The aim is to find the biaxial strain in the (001) plane at which the density of MgHg3Ge2Se8 (C2) equals 5.88 g/cm³ to within 0.01 g/cm³. Calculations were performed with PBE in VASP. Within this data set, the setting takes the values -0.8, 0, +0.8 and +1.6 % only.

The search starts at 0 %, with a result of 5.96 g/cm³. The value obtained so far is too high, and stretching a crystal usually lowers its density. The search therefore moved to +1.6 %, where the result is 5.81 g/cm³. Drawing a straight line through the last two points places the target at about +0.85 %. The run at +0.8 %, the nearest available setting, gives 5.88 g/cm³. This meets the target within the tolerance, so the search terminates.

The complete set of runs, in the order performed, is given in the following table.

```
strain (%)  density (g/cm³)
0                      5.96
1.6                    5.81
0.8                    5.88
```